**Screening of crystals of space group P-3m1 for a chosen elastic constant C11**

The task was to identify, among 12 crystals of space group P-3m1, a crystal with an elastic constant C11 of 117.74 GPa ± 2.00 GPa. I calculated candidates one by one using PBEsol in GPAW. The table below gives the mean nearest-neighbour distance of each candidate, taken from earlier calculations.

\begin{tabular}{lr}
\hline
candidate & mean nearest-neighbour distance (Å) \\
\hline
Cd2SnS3 & 2.734 \\
BaMg2As2 & 2.826 \\
ZnPb2Te2S & 2.901 \\
Ba3SeO2 & 2.875 \\
Ag2PbS2 & 2.674 \\
Sn3SeS2 & 2.888 \\
Mg3Sb2 & 2.869 \\
Cs2NaF3 & 2.723 \\
Y2Se3 & 2.819 \\
BaMg2Bi2 & 3.072 \\
ZrPb2O6 & 2.225 \\
BaMg2Sb2 & 3.004 \\
\hline
\end{tabular}

To choose among the candidates, I rely on earlier results for crystals of space group P-3m1, which show that those with a larger mean nearest-neighbour distance mostly have a lower elastic constant C11.

Starting candidate: Sn3SeS2, result 101.32 GPa. Since the value falls short of the target, I took BaMg2As2, whose mean nearest-neighbour distance is smaller at 2.826 Å. The result was 92.59 GPa. For BaMg2As2 the value moved the wrong way, so the mean nearest-neighbour distance is only a rough guide. The search continued. To bring the value up, I picked Cd2SnS3, with a smaller mean nearest-neighbour distance (2.734 Å), and got 118.08 GPa. That matches the target of 117.74 GPa within the tolerance, so this is the crystal I was after.